# Crystals of space group I-42d: selection by elastic constant C33

The task is to find, among 10 crystals of space group I-42d, one with an elastic constant C33 of 46.88 GPa to within 1.00 GPa. Candidates are calculated one by one with SevenNet-l3i5+D3(BJ) in SevenNet 0.13.0.

For each candidate, the mean nearest-neighbour distance has already been calculated. The values are as follows.

```
candidate  mean nearest-neighbour distance (Å)
AlInP2                                   2.414
GaAgTe2                                  2.669
AgInTe2                                  2.775
InAlSb2                                  2.706
MgCdTe2                                  2.784
MgCdSe2                                  2.586
LiGaSe2                                  2.439
ZnPbP2                                   2.447
MgCdS2                                   2.459
AlAgS2                                   2.326
```

The choice is guided by earlier results for crystals of space group I-42d, in which a larger mean nearest-neighbour distance is mostly accompanied by a lower elastic constant C33. The first candidate is MgCdS2, with an elastic constant C33 of 70.28 GPa. The value lies above the target, so GaAgTe2, whose mean nearest-neighbour distance of 2.669 Å is larger, is calculated next, giving 51.08 GPa. A linear estimate from the last two results places the target near a mean nearest-neighbour distance of 2.715 Å. The closest remaining candidate is InAlSb2, at 2.706 Å, which yields 62.35 GPa. Contrary to the rule of thumb, InAlSb2 lies further from the target, which shows that the mean nearest-neighbour distance is not all that counts. With the result above the target, MgCdTe2 follows, having a mean nearest-neighbour distance of 2.784 Å, which is larger. Its result is 46.60 GPa. The result falls within the tolerance of the target, so this is the crystal being sought.